## Adjusting biaxial strain in the (001) plane to reach a set density for HfTiW2O8 (P2/m)

Runs with r2SCAN in VASP 6.6.1 are used to locate the biaxial strain in the (001) plane at which the density of HfTiW2O8 (P2/m) equals 8.634 g/cm³, within 0.010 g/cm³. Settings that can be run are limited to -2.4, -1.2, 0, +1.2 and +2.4 %.

Starting at -2.4 %, the result is 8.930 g/cm³. Current value: too high. Since stretching a crystal usually lowers its density, the next setting is 0 %. Result: 8.761 g/cm³. Not yet far enough. Continuing in the same direction to +1.2 % gives 8.695 g/cm³. The last two runs, joined by a straight line, put the target near +2.3 %. At +2.4 %, the nearest setting, the result is 8.639 g/cm³. That meets the target 8.634 g/cm³ within tolerance. Search stopped after four runs.